It is to be determined at which thickness of a film with (110) faces the band gap of MgVO3 (Cmcm) reaches 0.423 eV, within 0.001 eV. This is answered by calculations with PBEsol in the unnamed code. Runs are restricted to the settings 4.7, 9.3, 14 and 18.6 Å.

At 14 Å, a value of 0.426 eV is obtained in the first run. This value is above the target. Since the direction of the required change cannot be inferred from a single run, a second run is made at 4.7 Å, which gives 1.160 eV. The last step went in the wrong direction, so the next run is made on the other side, at 18.6 Å. It gives 0.423 eV. The target is thereby met within the tolerance, so no further runs are made.